Which pressure gives CaS (rock salt) a density of 2.707 g/cm³, within 0.008 g/cm³? Runs with PBEsol in Quantum ESPRESSO 7.5 are carried out until this is settled. Each run must use one of the following settings: 0, 1, 2 and 4 GPa.

The run at 4 GPa serves as a starting point and gives 2.841 g/cm³. It is known that pressure raises the density. With the present value too high, the search therefore continues with 2 GPa, and the result is 2.766 g/cm³. A linear estimate from the last two runs places the target near 0.4 GPa. We therefore run at 0 GPa, the closest setting available, and obtain 2.683 g/cm³. According to a straight line through the last two points, the target lies at roughly 0.6 GPa. At 1 GPa, the nearest available setting, the value is 2.725 g/cm³. The settings 0 GPa and 1 GPa are neighbours, and the target of 2.707 g/cm³ lies between their results, but neither result is within the tolerance. The closer of the two is 1 GPa, with 2.725 g/cm³. A straight line between the two results reaches the target at about 0.6 GPa.